# A screen of crystals that contain oxygen for a chosen maximum zone-centre phonon frequency without LO shift

The task is to find, among 14 crystals that contain oxygen, a crystal with a maximum zone-centre phonon frequency without LO shift of 716.01 cm⁻¹ within 20.00 cm⁻¹. We calculate one candidate after another with SevenNet-l3i5, using SevenNet. From earlier calculations, I already know the mean nearest-neighbour distance of every candidate:

```
candidate,structure,mean nearest-neighbour distance (Å)
KLaZr2O6,Pmm2,2.1976
ZrHfCd2O6,P4/mmm,2.2242
TiSnPb2O6,I4mm,2.1128
Al2SnPbO6,R32,1.9956
BaZr2GeO6,Pmm2,2.1394
HfRuPb2O6,C2/m,2.1378
Na2O,Pn-3m,2.1948
W3TeO12,Pmm2,1.8945
Ba2TiSnO6,Fm-3m,2.1950
SrHfTiPbO6,Pmm2,2.0811
TaIrO4,Cmmm,2.0125
AlGaSnO5,P2/m,1.9130
ScInO3,cubic perovskite,2.2025
CaRuTeO2,P4/mmm,2.3401
```

The choice follows a trend from earlier results. In crystals that contain oxygen, the maximum zone-centre phonon frequency without LO shift is mostly lower when the mean nearest-neighbour distance is larger.

Our first calculation treats HfRuPb2O6 and gives a maximum zone-centre phonon frequency without LO shift of 787.38 cm⁻¹.

To bring the result down, we look for a crystal with a larger mean nearest-neighbour distance. KLaZr2O6, at 2.1976 Å, gives 720.22 cm⁻¹.

We reach the target with KLaZr2O6, which gives 720.22 cm⁻¹, after two runs in total.